Calculations with PBEsol in SIESTA 5.4.2 were used to find which of 10 crystals that contain silver has a Young's modulus of 39.7 GPa, within 2.0 GPa. We calculated one candidate at a time. Earlier calculations provide the formation energy for every candidate. These values are given in the following table.

| candidate | formation energy (eV/atom) |
|---|---|
| Li2AgCl3 (Immm) | −1.4556 |
| AlNiCuAg (F-43m) | −0.1409 |
| AgInTe2 (R-3m) | −0.1386 |
| AgInTe2 (P-4m2) | −0.1329 |
| TlAgGeF6 (F-43m) | −1.9867 |
| NaAg3I4 (P-43m) | −0.6202 |
| LiAg2 (P-3m1) | −0.1125 |
| CaCdAg4I2N2 (I4/mmm) | −0.1439 |
| NaAgF3 (cubic perovskite) | −1.7286 |
| AgPt3 (Cu3Au type) | 0.0260 |

Earlier results for crystals that contain silver show that those with a higher formation energy mostly have a higher Young's modulus. This trend guides the choice of candidates. The first candidate was Li2AgCl3, with a Young's modulus of 44.5 GPa. The value was too high. The next candidate, NaAgF3, has a lower formation energy of −1.7286 eV/atom, and it gave 41.8 GPa. The last two results define a straight line that reaches the target at a formation energy of about −1.9409 eV/atom. The nearest remaining candidate, TlAgGeF6 with −1.9867 eV/atom, gave 18.5 GPa. The search ended without a match. Given the results so far and the rule that guided the search, the wanted crystal should have a formation energy between −1.9867 eV/atom and −1.7286 eV/atom. None of the untried candidates falls within this interval. The closest result was that of NaAgF3, at 41.8 GPa.